For CsYTi2O6 (P4/mmm), the pressure giving a density of 5.73 g/cm³, within 0.01 g/cm³, is located through MACE-MPA-0 calculations in MACE. The available settings are limited to 0, 2.5, 5, 7.5 and 10 GPa. No other values can be run.

Run 1 is at 2.5 GPa: 5.59 g/cm³. The value is too low. Since pressure raises the density, the next run uses 5 GPa, which gives 5.67 g/cm³. A straight line through the last two runs reaches the target near 6.9 GPa. The nearest available setting, 7.5 GPa, gives 5.73 g/cm³. This is close enough to 5.73 g/cm³. The search is complete.